Sought: the biaxial strain in the (11-20) plane at which MgCdHgSe3 (P3m1) has an in-plane stress of -0.631 GPa, within 0.100 GPa. Calculations with r2SCAN in VASP. Only the settings -1.6, -0.8, +0.8 and +1.6 % are available for runs.

At -1.6 % the value is -1.188 GPa. As more stretching needs more tensile stress, a value that is too low points to -0.8 %. That run gives -0.600 GPa. The search is complete after two runs, as this result lies within tolerance.